# Picking a crystal from crystals of space group P4/mmm to match a set Young's modulus

I search 11 crystals of space group P4/mmm for a Young's modulus of 247.5 GPa, allowing 9.0 GPa. One candidate at a time, I compute the Young's modulus with PET-OMat-S in UPET. For each candidate I already know the volume per atom from earlier calculations:

```json
[
  {"candidate": "Al4AgPd", "volume per atom (Å³)": 18.5},
  {"candidate": "BaSrPCl", "volume per atom (Å³)": 32.2},
  {"candidate": "AlRh2Ir", "volume per atom (Å³)": 14.0},
  {"candidate": "Al4Ni5Cu", "volume per atom (Å³)": 11.8},
  {"candidate": "BeFeCo2", "volume per atom (Å³)": 10.1},
  {"candidate": "CoNi2RuSi8", "volume per atom (Å³)": 13.7},
  {"candidate": "FeSi2", "volume per atom (Å³)": 12.5},
  {"candidate": "La2CuPd", "volume per atom (Å³)": 24.7},
  {"candidate": "Ba2MnHgO4", "volume per atom (Å³)": 19.6},
  {"candidate": "Ba2InPO6", "volume per atom (Å³)": 13.8},
  {"candidate": "Li2TiAu", "volume per atom (Å³)": 16.0}
]
```

I choose using a trend from earlier results for crystals of space group P4/mmm: where the volume per atom is larger, the Young's modulus is mostly lower.

The first candidate is Al4Ni5Cu. Its Young's modulus is 151.7 GPa. Since that falls short, I pick BeFeCo2, with the smaller volume per atom of 10.1 Å³. Its result is 244.4 GPa. That matches the target of 247.5 GPa within the tolerance, so I stop here.